We search 11 crystals of three elements for a maximum lasting d-shell moment of 2.966 μB, within 0.200 μB. Candidates are calculated one by one with PBEsol+DMFT in w2dynamics. The geometries come from an earlier relaxation with HSE06. The DMFT results are for the paramagnetic state at 600 K.

Each candidate's maximum instantaneous d-shell moment, taken from earlier calculations:

| candidate | max. instantaneous moment of a d shell (μB) |
|---|---|
| Mg2NiO3 (Immm) | 1.911 |
| BaMnF6 (Fm-3m) | 3.103 |
| NbCuN2 (R-3m) | 1.481 |
| LaNbS4 (C2/c) | 1.630 |
| SrCrO2 (P4/mmm) | 3.892 |
| La2NiSe4 (I4/mmm) | 1.080 |
| MnZnF6 (Fm-3m) | 3.119 |
| Zr3TiO8 (I-42m) | 1.185 |
| V2Zn2O7 (C2/m) | 1.468 |
| La2NiS4 (I4/mmm) | 1.105 |
| BiFeO3 (R3c) | 4.715 |

For crystals of three elements, earlier results show that a larger maximum instantaneous d-shell moment mostly goes with a larger maximum lasting d-shell moment. This guides the choice.

V2Zn2O7 is tried first. Its maximum lasting d-shell moment is 0.000 μB. Since the value is too low, the next candidate has a larger maximum instantaneous d-shell moment. That is MnZnF6, with 3.119 μB. Its result is 2.969 μB. This crystal fits. No further candidate is needed.